### Dependence of the electron affinity of HfSe2 (CdI2 type) on number of layers

We searched for the number of layers at which the electron affinity of HfSe2 (CdI2 type) equals 4.750 eV to within 0.007 eV. All runs used HSE06@PBE as implemented in GPAW 26.7.0. The crystal structures had been relaxed beforehand with a different method, PBE+D3(BJ). No setting other than 1, 2, 3 and 4 layers is accessible to the calculations.

The starting point was 2 layers, which gave 4.688 eV. The value was too low, but one run cannot show the direction. We therefore ran a second calculation at 4 layers and obtained 4.749 eV. This lies within the tolerance of the target value. No further runs are needed.